The aim here is to find the share of Te replaced by Sb at which the distance to the site's neighbours of PtTe2 (CdI2 type) reaches 2.700 Å, within 0.001 Å. Calculations with PBE+D3(BJ) in VASP 6.6.1 provide the answer. Because runs can only be performed at 0, 5.56, 8.33 and 16.67 %, the question comes down to choosing among these settings.

The search begins at 8.33 %, where the result is 2.697 Å. Since the value is too low and the direction is not yet known, a second run is made at 16.67 %. It yields 2.692 Å. Fitting a straight line to the last two points puts the target near 3.3 %. At 5.56 %, the nearest setting available, the result is 2.700 Å. The result sits close enough to the target to count as a hit, and the search finishes after three runs.